The goal was to identify which of 12 crystals of three elements has a shear modulus of 60.0 GPa to within 5.0 GPa. For this purpose, the shear modulus was calculated with PET-OMat-S in UPET 0.3.1, one candidate after another. Values of the volume per atom for all candidates are available from earlier calculations and are listed below.

```
candidate,structure,volume per atom (Å³)
SrClF,P4/nmm,20.4
Al3Ga4N7,R3m,11.3
MoTeO6,P4/mmm,13.9
TaW2Si6,C2/m,14.0
YAuSe2,P3m1,28.0
MnNi2Cu2,I4/mmm,11.6
ZrFe2Ge2,I4/mmm,15.0
Zr2FeNi3,R-3m,14.1
Ge6SnPb,P3m1,27.3
Rb4MoS4,P-43m,34.4
Al3Cu2Ag,P4/mmm,14.5
In3As2P,I-4m2,28.6
```

Since earlier results for crystals of three elements show that a lower shear modulus is mostly found where the volume per atom is larger, the search was directed accordingly.

For the first candidate, MoTeO6, we obtain a shear modulus of 132.8 GPa. This is above the target, so we turned to a crystal with a larger volume per atom, namely Ge6SnPb (27.3 Å³), which gives 16.2 GPa. A straight line through the last two results puts the target at a volume per atom of about 22.3 Å³. Of those left, SrClF comes nearest (20.4 Å³), and it gives 23.1 GPa. As the value lies below the target, the search continued with Zr2FeNi3, which has a smaller volume per atom of 14.1 Å³ and gives 58.6 GPa. Its value matches the target of 60.0 GPa within the tolerance, so this is the crystal that was sought.